This experiment searches 14 films with (001) faces that contain tin for a work function of 3.891 eV, allowing 0.040 eV either way. Each candidate is calculated separately with PBE, using Quantum ESPRESSO 7.5. The mean nearest-neighbour distance of each candidate is known from earlier calculations and is listed in the table below.

```
candidate	crystal structure	film	mean nearest-neighbour distance (Å)
InSn4(001)	–	8 Å, In at the surface	3.0573
Ti3Sn(001)	Cmcm	7.1 Å	2.8220
ScSn2S3(001)	–	8 Å, Sn at the surface	2.6717
Sn4Sb(001)	–	8 Å, Sb at the surface	3.0719
InSn2(001)	P2_1	9.0 Å	2.9745
Sn(001)	–	8 Å, Sn at the surface	3.0846
SnP(001)	rock salt	11.2 Å	2.7122
AuSn4(001)	Ccce	6.6 Å	2.7419
ZrSnO4(001)	I4_1/amd	6.9 Å	2.0364
Ca2Sn(001)	Pnma	14.4 Å	3.2127
CuAuSn2(001)	Pnnm	6.5 Å	2.7096
Au3Sn8Sb4(001)	–	10 Å, Sb at the surface	2.8395
In2AuSn2(001)	C2/m	6.4 Å	2.9656
CuAgSn(001)	I4/mmm	12.8 Å	2.7424
```

Earlier results for films with (001) faces that contain tin show that those with a larger mean nearest-neighbour distance mostly have a smaller work function. This guides the choice of the next candidate.

The first candidate is Ca2Sn(001), with a work function of 3.202 eV. Because the last result falls short of the target, InSn2(001) is taken next for its smaller mean nearest-neighbour distance of 2.9745 Å. Its result is 3.858 eV. That is within the tolerance, so this is the crystal the search was meant to find.